# Pressure as a control on the mean nearest-neighbour distance of Zn4TeSe2S (Pmm2)

The task is to find the pressure at which the mean nearest-neighbour distance of Zn4TeSe2S (Pmm2) reaches 2.3998 Å, within 0.0020 Å, using WC calculations in SIESTA. Runs are possible at 0, 1, 2 and 4 GPa only, so the answer has to be one of these settings.

With the setting at 0 GPa, the first result is 2.4240 Å. So far the result is too high, and because pressure usually brings the atoms closer together, the search moves to 1 GPa. There the calculation gives 2.4120 Å. From a linear estimate through the last two runs, the target lies near 2.0 GPa, so the next run is at 2 GPa, the closest setting available. It gives 2.4005 Å. That result lies close enough to 2.3998 Å, so no further run is needed.

In the table below, the runs described so far are listed in the order in which they were carried out.

| pressure (GPa) | mean nearest-neighbour distance (Å) |
|---|---|
| 0 | 2.4240 |
| 1 | 2.4120 |
| 2 | 2.4005 |